The task is to find, among 12 crystals that contain copper, a crystal whose mean nearest-neighbour distance is 2.5420 Å to within 0.0300 Å. Each candidate is calculated in turn with rev-vdW-DF2, using VASP 6.6.1.

The mean atomic mass of every candidate is known in advance and is given in the following table.

| candidate | structure | mean atomic mass (u) |
|---|---|---|
| Cu3Se2S | P4/nmm | 63.44 |
| InCu | P4/nmm | 89.18 |
| Mg2CuGeO4 | Cm | 31.10 |
| TiCu | P4/nmm | 55.71 |
| Al3NiCuRu | P4mm | 50.71 |
| CuO | P3_221 | 39.77 |
| ZnCuSn2O4 | P4mm | 53.79 |
| Al3NiCuIr | P4mm | 65.90 |
| FeCuI4 | P2/m | 104.50 |
| Sc2GaCu | P4/mmm | 55.80 |
| Cu3PbO4 | Cm | 57.73 |
| CrCuTe2 | P-4m2 | 92.69 |

We can guide the search with a trend seen in earlier results for crystals that contain copper: where the mean atomic mass is higher, the mean nearest-neighbour distance is mostly larger as well.

1. The calculation for InCu, our first candidate, yields 2.6845 Å.
2. Too high. A crystal with a lower mean atomic mass should bring us closer, so we try Al3NiCuIr with 65.90 u, which gives 2.5417 Å.

With this result the search is over, because this crystal is the one being sought.